The goal is a minimum direct gap of 0.97 eV, with a tolerance of 0.04 eV. We go through 12 sheets that contain tellurium one at a time and calculate the minimum direct gap with rev-vdW-DF2 in VASP 6.6.1. The following table lists the mean nearest-neighbour distance for each candidate, taken from earlier calculations.

| candidate | form | mean nearest-neighbour distance (Å) |
|---|---|---|
| PbBi2Te4 | single layer | 3.143 |
| In6TeSe2S3 | 2 layers | 2.606 |
| BiSb3Te6 | single layer | 3.039 |
| BiTeCl | 3 layers | 2.981 |
| Pd2TeSe3 | single layer | 2.473 |
| Al8Te2Se3S3 | 2 layers | 2.443 |
| Pb4Te2SeS | single layer | 2.939 |
| WMoTe2S2 | 3 layers | 2.513 |
| BiSb3Te2Se4 | 2 layers | 2.873 |
| BiSb5Te7Se2 | 2 layers | 2.988 |
| GaInTeSe | single layer | 2.605 |
| MoTeS | single layer | 2.527 |

The choice follows a trend in earlier results for sheets that contain tellurium: where the mean nearest-neighbour distance is larger, the minimum direct gap is mostly smaller.

The first candidate is WMoTe2S2, with a minimum direct gap of 1.20 eV.

The result lies above the target. We move to a larger mean nearest-neighbour distance and take In6TeSe2S3 (2.606 Å), which yields 0.99 eV.

The search therefore ends with this crystal as the one sought.